Volume per atom of SiC (zinc blende) as a function of biaxial strain in the (110) plane

For SiC (zinc blende), the biaxial strain in the (110) plane that gives a volume per atom of 10.09 Å³ within 0.02 Å³ is determined with r2SCAN+D3(BJ), using VASP. Calculations can be carried out at -2.25, -1.5, -0.75 and 0 % and at no other settings.

The first run, at 0 %, gives 10.23 Å³.

The value obtained so far is too high. Since stretching a crystal usually gives it more volume, -0.75 % was run next, and 10.09 Å³ was obtained. The target of 10.09 Å³ is thereby met within the tolerance. No further runs are needed.